# Tuning the electron affinity of HgTe (zinc blende) through the thickness of a film with (110) faces

The aim of this part of the work was to locate the thickness of a film with (110) faces for which the electron affinity of HgTe (zinc blende) equals 4.561 eV within a tolerance of 0.020 eV. The calculations were carried out with PBEsol in VASP 6.6.1. Since runs are possible only at 6.9, 9.2, 11.5 and 13.8 Å, the answer is restricted to these values.

Starting at 11.5 Å, we obtain 4.465 eV. As this falls short of the target and the direction of the dependence was not yet known, we made a second run at 13.8 Å and obtained 4.563 eV. This value lies within the tolerance, so the search was complete after two runs.